For TaNb2VO10 (Pm), I searched for the biaxial strain in the (001) plane that sets its band gap to 1.52 eV, within 0.01 eV, using PBE in GPAW. Only the following settings could be computed: -1.5, -0.75, 0, +0.75 and +1.5 %.

I started at 0 % and got 1.58 eV. The value is above the target. With only one point I cannot yet tell the direction, so my second run is at −0.75 %, giving 1.63 eV. A straight line through the last two runs reaches the target at about +0.90 %. The nearest setting available is +0.75 %, and it gives 1.53 eV. This falls within the tolerance, and I stopped there.